The target is a mean nearest-neighbour distance of 2.480 Å, within 0.020 Å, among 12 crystals of space group Cm. Each candidate's mean nearest-neighbour distance is calculated in turn with MACE-MPA-0 in MACE 0.3.16.

Below is the mean atomic mass of each candidate, which is already known.

| candidate | mean atomic mass (u) |
|---|---|
| ZrNb2MoN4 | 53.63 |
| HfTi2Nb3CN5 | 52.92 |
| ScAlInN3 | 38.13 |
| Bi3SbPClO4 | 87.91 |
| GaInN2 | 53.14 |
| Si5Sn2C | 48.73 |
| Zn2CdTe2Se | 96.22 |
| MnZnCd2S4 | 59.17 |
| Mg2InCuSe4 | 67.86 |
| Fe4NiPd3B8 | 42.99 |
| VMn3Al2B4 | 31.30 |
| BeCd4Te3Se2 | 99.94 |

Earlier results for crystals of space group Cm show that those with a higher mean atomic mass mostly have a larger mean nearest-neighbour distance. I used this to choose the candidates.

Bi3SbPClO4 comes first. The calculation gives 2.324 Å.

Too low. I moved to a higher mean atomic mass with BeCd4Te3Se2 (99.94 u), which gives 2.605 Å.

The last two results give a linear estimate of about 94.59 u for the mean atomic mass. Among the remaining candidates, Zn2CdTe2Se is nearest at 96.22 u. It gives 2.599 Å.

The search is finished without a match. Going by the results so far and the rule that guided the search, the mean atomic mass of the wanted crystal should lie between 87.91 u and 96.22 u, and none of the untried candidates lies in that range. The closest result was that of Zn2CdTe2Se, at 2.599 Å. This took three runs in total.